Our task is to find the share of Ge replaced by Si at which ZnGeCl6 (single layer) has a mean nearest-neighbour distance of 2.269 Å, within 0.004 Å. We shall do this by running PBE calculations in VASP. We are limited to a fixed set of settings here, namely 0, 33.3, 66.7 and 100 %, so no other values can be chosen.

A first run at 0 % returns 2.354 Å.
Our first run sat at one end of the range of settings, and the value it gave was too high. The only way forward is towards the other end, so we try 33.3 % next and obtain 2.325 Å.
A linear estimate from the last two runs points to about 98 %. The nearest setting we can use is 100 %, and it gives 2.269 Å.
That is close enough to the target of 2.269 Å, and we can stop.

To sum up, the following table gathers the runs described so far, listed in the order in which they were done.

| share replaced (%) | mean nearest-neighbour distance (Å) |
|---|---|
| 0 | 2.354 |
| 33.3 | 2.325 |
| 100 | 2.269 |